A crystal with a wanted ionisation energy among films that contain nitrogen

We are given 15 films that contain nitrogen and need one with an ionisation energy of 3.583 eV, to within 0.100 eV. Candidates are calculated one by one using PBE in the unnamed code. From earlier calculations we already have the band gap for every candidate:

```
candidate,crystal structure,film,band gap (eV)
Y2ScInN4(100),I4/mmm,4.8 Å,0.4
ScAlGaN3(010),C2/c,13.9 Å,1.4
Al5InN6(10-10),P31m,9.6 Å,2.4
Y2Sc3N5(110),I4/mmm,4.7 Å,0.5
YScInN3(11-20),P3m1,8.4 Å,0.8
AlBN2(010),Pmc2_1,10.1 Å,2.1
TaNO(010),P2_1/c,5.1 Å,0.7
Al2BN3(100),Cmc2_1,8.9 Å,2.7
Al2PN(11-20),P3m1,10.5 Å,1.0
La4S3N2(100),Pnnm,10.2 Å,1.1
AlGaPN(11-20),R3m,8.7 Å,0.3
Sc3InN4(110),P4/mmm,4.6 Å,1.0
GaIn2As2N(100),Imm2,5.9 Å,0.7
LiSiNO(100),Pca2_1,7.9 Å,3.5
Al5P3N2(11-20),R3m,3.6 Å,2.0
```

Earlier results for films that contain nitrogen show that those with a larger band gap mostly have a higher ionisation energy. This guides the choice of the next candidate.

A first calculation on ScAlGaN3(010) returns 4.147 eV. To bring the value down, YScInN3(11-20) is calculated (band gap 0.8 eV, smaller): 3.577 eV. That result matches the target of 3.583 eV, and the search stops after two runs.